# Finding the right biaxial strain in the (001) plane for a chosen volume per atom in BiSbTe2Se (Cm)

At which biaxial strain in the (001) plane does the volume per atom of BiSbTe2Se (Cm) reach 30.11 Å³, within 0.07 Å³? Calculations with PBE+D3(BJ) in VASP 6.6.1 can answer this. Runs were possible at a fixed set of settings only. These were -2, -1, 0, +1 and +2 %.

A first calculation at +2 % gives 31.46 Å³. The search tries +1 % next and gets 31.12 Å³. The reason for this choice is simple. The value was too high, and stretching a crystal usually gives it more volume.

A linear estimate puts the target at roughly -2.0 %. We try -2 %, the nearest setting, and get 30.14 Å³. That meets the target of 30.11 Å³, so the search is over.